Suppose we need a crystal with a Debye temperature of 190.5 K, within 10.0 K, from a set of 10 crystals of two elements. Calculations with PBEsol in VASP 6.6.1 are done for one candidate after another.

Earlier calculations provide the volume per atom of each candidate, and we list these values here.

| candidate | volume per atom (Å³) |
|---|---|
| InSe (rock salt) | 24.511 |
| Si5Sn (P3m1) | 22.181 |
| PdSb (NiAs type) | 20.158 |
| SrIr2 (cubic Laves) | 18.638 |
| In2S3 (Cc) | 25.399 |
| HfN (WC type) | 11.642 |
| ZrAs (P6_3/mmc) | 19.916 |
| NaAs (P2_12_12_1) | 23.869 |
| VAs (NiAs type) | 14.651 |
| AlPt (R-3m) | 14.674 |

Since earlier results for crystals of two elements show that a larger volume per atom mostly goes with a lower Debye temperature, this trend serves as a guide in the search. Starting with PdSb, we obtain 238.3 K. This is too high, so we turn to a crystal with a larger volume per atom: Si5Sn, with 22.181 Å³. It gives 444.7 K. The result for Si5Sn moved away from the target, against the rule of thumb, so the volume per atom is evidently not all that matters. Since the result is too high, we move to In2S3, whose volume per atom of 25.399 Å³ is larger. Its result is 196.7 K. This is the crystal that was sought, so the search ends here.